Which of 13 crystals of three elements has a minimum direct gap of 3.2 eV, within 0.1 eV? The minimum direct gap is calculated with RPBE in SIESTA, one candidate at a time. The geometries come from an earlier relaxation with PBEsol. The table below gives the known mean atomic mass of each candidate.

| candidate | structure | mean atomic mass (u) |
|---|---|---|
| Cd5HgS6 | P3m1 | 80 |
| SnSiO4 | P2_1 | 35 |
| Zr3HfO8 | Pm-3m | 48 |
| KNbO3 | P4mm | 36 |
| HfSiC2 | P3m1 | 58 |
| Na2TeO3 | Pma2 | 37 |
| YNbO4 | P2/c | 41 |
| Ga3InO6 | Cm | 42 |
| Na6S5O | P31m | 26 |
| ScAlO3 | R3c | 24 |
| SrSnO3 | cubic perovskite | 51 |
| HgSe2C2 | Pc | 77 |
| ScInN2 | Pna2_1 | 47 |

In earlier results for crystals of three elements, a smaller minimum direct gap mostly came with a higher mean atomic mass, so the mean atomic mass serves as a guide. The first candidate is HfSiC2, with a minimum direct gap of 0.9 eV. The result is below the target. Moving to a lower mean atomic mass, we try ScAlO3 (24 u), which gives 4.9 eV. Joining the last two results with a straight line suggests a mean atomic mass near 38 u. Among those left, Na2TeO3 is nearest with 37 u. It comes out at 3.2 eV. That is a match, which ends the search after three runs.